The question is which of 10 crystals of space group Pm has a band gap of 0.241 eV, within 0.030 eV. The band gap is calculated one candidate at a time with LDA in GPAW 26.7.0. All calculations start from structures that r2SCAN+rVV10 had already relaxed.

For every candidate, the mean atomic mass is known in advance. It is listed below.

```
candidate,mean atomic mass (u)
GeSnSe2,87
Ge5Sn3Se4S4,73
Mo4Te4Se3S,97
Pb4TeSe2S,143
In3Ge2BiTe8,123
W2Mo2Te7Se,128
W4Te3Se2S3,114
V3WTe7Se,109
Pb8Te3Se4S,149
WMo3Se3S5,72
```

Among crystals of space group Pm, a higher mean atomic mass mostly goes with a smaller band gap. The search uses this rule to choose the next candidate.

The calculation for Pb4TeSe2S comes first. It yields 0.284 eV. The target is lower than this result. A candidate with a higher mean atomic mass is therefore chosen. Pb8Te3Se4S, at 149 u, gives 0.225 eV. The tolerance is met by this crystal. The search took two runs in total.